# Screening of crystals that contain selenium for a target density

This section describes a search among 14 crystals that contain selenium for a density of 5.6 g/cm³ (tolerance 0.2 g/cm³). Candidates were calculated sequentially with PBE in VASP.

For all candidates, the mean atomic mass is available beforehand, as listed below.

```
candidate         structure  mean atomic mass (u)
CdHg3Se4              P-43m                 128.8
ZnBe3Se4               P3m1                  51.0
MgCd2Se3              P-4m2                  81.0
Au2PtSe4              P-6m2                 129.3
Si2Sb5Se             P4/mmm                  93.0
Be4Se3                P-4m2                  39.0
BeSe2                  P3m1                  55.7
Cd2Se3                P-6m2                  92.3
SnSe5                P6/mmm                  85.6
In2PtSe5               P3m1                 102.4
Sb2Se3             P6_3/mmc                  96.1
Pb4Te3Se               Fmm2                 161.3
LiSe6                 Pm-3m                  68.7
GeSnSe3    cubic perovskite                  85.7
```

Earlier results for crystals that contain selenium show that those with a higher mean atomic mass mostly have a higher density, and this trend was used to guide the choice of candidates.

For SnSe5, taken first, the result is 5.3 g/cm³.

Since the result is too low, a candidate with a higher mean atomic mass was selected, namely Cd2Se3 (92.3 u), which gives 5.1 g/cm³.

Contrary to the expected trend, Cd2Se3 moves the result away from the target, so the mean atomic mass cannot be the sole guide. Being below the target, this result points to a higher mean atomic mass. In2PtSe5, with 102.4 u, was therefore calculated next and gives 6.3 g/cm³.

A straight line through the last two results puts the target at a mean atomic mass of about 96.5 u. Of the remaining candidates, Sb2Se3 comes closest (96.1 u), and it gives 5.5 g/cm³.

This crystal meets the requirement, and no further candidates were examined.